My goal was an electron affinity of 5.01 eV for ZrHf2S6 (single layer), within 0.01 eV, by adjusting the biaxial strain in its plane. I did the calculations in VASP at the HSEsol level. All structures had been relaxed with PBEsol first, and I used them as they were. Of all the settings, only -0.75, 0, +0.75 and +1.5 % are open to me for runs.

At 0 %, the first result was 5.05 eV. That is too high, and from one run I couldn't tell which way to go, so I tried +1.5 % next. It gave 4.97 eV.

The last two runs, joined by a straight line, point to about +0.75 %. I went with +0.75 %, the closest I could do, which gave 5.01 eV. That falls within the tolerance, so I did not need further runs. It took three runs in all.